The question in this part is which of 12 crystals of space group I-42m that contain sulfur has a density of 7.750 g/cm³, within 0.200 g/cm³, where the density is calculated for one candidate at a time with PET-OMAD-S in UPET. Each candidate is listed below together with its mean atomic mass, which was known in advance.

| candidate | mean atomic mass (u) |
|---|---|
| Cu3PS4 | 43.73 |
| NaAg2SbS4 | 61.09 |
| Li4Cu3AgS4 | 37.88 |
| Ag3PS4 | 60.35 |
| Pt4Te3S | 149.40 |
| Cd4TeSeS2 | 90.04 |
| Li4TiS4 | 22.65 |
| BaSrPb2S6 | 83.17 |
| Mg2ScCuS4 | 35.67 |
| MgAg2SnS4 | 60.87 |
| Au3PS4 | 93.77 |
| Li3PS4 | 22.50 |

For crystals of space group I-42m that contain sulfur, earlier results indicate that a higher mean atomic mass usually goes together with a higher density. This helped in deciding which candidate to try.

The first calculation was done for BaSrPb2S6, and the result is 4.944 g/cm³. The value is below the target, so the search moves to a candidate with a higher mean atomic mass. This is Pt4Te3S, whose mean atomic mass is 149.40 u, and it gives 10.270 g/cm³. The result is too high, which points to a lower mean atomic mass. The next candidate is therefore Au3PS4, with a mean atomic mass of 93.77 u, and it gives 7.629 g/cm³. This value is sufficiently close to the target, so this crystal is the one the search was aiming for.